To find the pressure at which CaZn2Sb2 (P-3m1) has a mean nearest-neighbour distance of 2.752 Å within 0.004 Å, runs at several settings are calculated with r2SCAN in VASP. Calculations are available only at 0, 1.5, 3 and 6 GPa.

The calculation at 0 GPa, the first in the series, gives 2.794 Å. The value found up to this point is too high. Pressure usually brings the atoms closer together, so the search moves to 3 GPa, where the result is 2.755 Å. That is close enough to the target of 2.752 Å, and the search stops here.